The question was at which strain along [001] under uniaxial stress the density of AlFe3C (Pm-3m) would come to 6.59 g/cm³, with a tolerance of 0.01 g/cm³. Calculations with PBEsol in GPAW were used to answer it. Runs were limited to -0.75, 0, +0.75 and +1.5 %, and the answer was sought among these settings only.

We started at +1.5 %, which gave 6.56 g/cm³.

The next setting followed from physics: stretching a crystal usually lowers its density. As the value was too low, we ran +0.75 %, which gave 6.59 g/cm³. The value fell within the tolerance around the target of 6.59 g/cm³, which ended the search.